Target: band gap of WSnO5 (Pm) equal to 0.690 eV (tolerance 0.009 eV). Varied: biaxial strain in the (001) plane. Method: LAK, VASP. The calculations use structures previously relaxed with PBEsol. The permitted settings are -1, -0.5, 0, +0.5 and +1 %. No other values can be requested.

A first calculation at 0 % gives 0.758 eV. The value is above the target, and the direction of change is not yet known. A second run at +1 % gives 0.687 eV. This value meets the target within the tolerance, and the search is finished after two runs. Interpolating between the calculated points gives about +0.958 % for exactly 0.690 eV.